The aim is to determine the strain along [001] under uniaxial stress at which the band gap of BaTe (rock salt) reaches 1.15 eV to within 0.01 eV. The question is addressed through calculations with PBEsol+SOC in GPAW. Prior to these calculations, the crystal structures were relaxed with PBE. Runs were possible at -2.4, -1.2, 0, +1.2 and +2.4 % only, and the discussion below is confined to these settings.

A first run is made at 0 %, yielding 1.22 eV. The result is too high. Since one run alone does not indicate the direction in which to proceed, a further calculation follows at +1.2 %, which yields 1.23 eV.

The last step moved the value in the wrong direction. The next calculation is therefore made on the other side, at −1.2 %, and gives 1.19 eV. A linear estimate based on the last two runs places the target near −3.6 %. The closest setting that can be used is −2.4 %, and there the result is 1.15 eV. This meets the target: at −2.4 %, the value is 1.15 eV, after four runs in total.